This section determines which biaxial strain in the (100) plane brings the mean nearest-neighbour distance of CeIn3Cd2Rh (P-4m2) to 2.8739 Å within 0.0009 Å, using PBEsol in GPAW 26.7.0. Calculations are available only at 0, +1, +2 and +3 %.

The first run, at +2 %, gives 2.8668 Å. So far the value is too low. It is known that stretching a crystal usually moves its atoms apart. The next run accordingly used +3 % and obtained 2.8733 Å. This lies within the tolerance, and the search ends after two runs.